**Search over share of Te replaced by S for a target lattice parameter b of WMo3Te8 (Pm)**

This search looked for the share of Te replaced by S that brought the lattice parameter b of WMo3Te8 (Pm) to 3.42 Å, within 0.01 Å, using PBE+D3(BJ) calculations in VASP. No runs were possible at settings other than 0, 12.5, 87.5 and 100 %.

At 100 %, the first result was 3.18 Å. Starting from an extreme setting gave a value that was too low. With every remaining setting on one side, 12.5 % was tried next, and the result was 3.42 Å. That value was close enough to 3.42 Å, and the search stopped there, having taken two runs.